## The formation energy across crystals of space group I-4 that contain nitrogen and the search for a chosen value

Which of 11 crystals of space group I-4 that contain nitrogen reaches a formation energy of -0.403 eV/atom, within 0.050 eV/atom? To answer this, the formation energy is calculated with MACE-MPA-0 in MACE, one candidate after another. The volume per atom of each candidate, known from earlier calculations, is listed in the following table.

| candidate | volume per atom (Å³) |
|---|---|
| AlGaIn2N4 | 13.298 |
| MgSi2GeN4 | 11.699 |
| TlGe2SbN4 | 14.962 |
| TiSi5N8 | 10.296 |
| Ga4InN5 | 12.412 |
| Si5GeN8 | 10.053 |
| Zn2GaPN4 | 10.911 |
| TlGe2AsN4 | 14.312 |
| HfSi4GeN8 | 10.987 |
| AlNO4 | 11.343 |
| Zn2AlPN4 | 10.675 |

Earlier results for crystals of space group I-4 that contain nitrogen show that those with a larger volume per atom mostly have a higher formation energy, and this trend guides the choice of candidates. Starting with TlGe2SbN4, the calculation gives a formation energy of 0.340 eV/atom. The result lies above the target, so the next candidate should have a smaller volume per atom. This is Ga4InN5, whose volume per atom is 12.412 Å³, and it yields -0.397 eV/atom. The search therefore ends with this crystal, which matches the target of -0.403 eV/atom after two runs.